A search of crystals that contain bismuth for a specified Debye temperature

We search among 14 crystals that contain bismuth for a crystal with a Debye temperature of 364.0 K, within 8.0 K. We calculate the Debye temperature for one candidate at a time with PBEsol in the unnamed plane-wave code.

For every candidate, the mean atomic mass is already known and appears in the table below.

```
candidate      structure  mean atomic mass (u)
Bi4Se3              R-3m                153.26
Ga4CdBi4S            R3m                125.93
Bi2SeO2           I4/mmm                105.79
AlGaBiAs            P3m1                 95.15
CaMgBiF           P4/nmm                 73.09
Sr2NbBiO6           Amm2                 57.31
ScAlBi2O6             R3                 58.59
YPtBi       half-Heusler                164.32
CaCdBiF           P4/nmm                 95.12
Cd2Ag3BiO6          C2/m                 71.12
In2BiAs            I-42d                128.39
TaNbBi2O8             P2                 68.32
BiVO4             P4/nbm                 53.99
MgBi2O6           Pmn2_1                 59.81
```

The choice of candidates follows a trend seen in earlier results for crystals that contain bismuth. In these, a higher mean atomic mass usually comes with a lower Debye temperature.

1. CaCdBiF comes first, with a calculated Debye temperature of 191.8 K.
2. This is too low, so we turn to a crystal with a lower mean atomic mass: Sr2NbBiO6, with a mean atomic mass of 57.31 u, gives 188.8 K.
3. The rule of thumb fails for Sr2NbBiO6, whose result lies further from the target. The mean atomic mass alone thus does not determine the result, and we continue. To bring the value up, we move to BiVO4, which has a lower mean atomic mass (53.99 u). Its result is 369.0 K.

This crystal is therefore the one we look for, and the search ends.